We want the pressure that brings the lattice parameter b of GaInO3 (C2/m) to 3.121 Å, give or take 0.003 Å. Calculations with PET-OMAD-S, run in UPET, are used to find it. Only 0, 2, 4, 6 and 8 GPa are on offer as run settings.

Starting at 8 GPa, the result is 3.096 Å.

4 GPa was chosen next because pressure usually shortens the lattice parameters and the last value was too low. It comes out at 3.121 Å.

This meets the target of 3.121 Å to within the tolerance, and the search ends.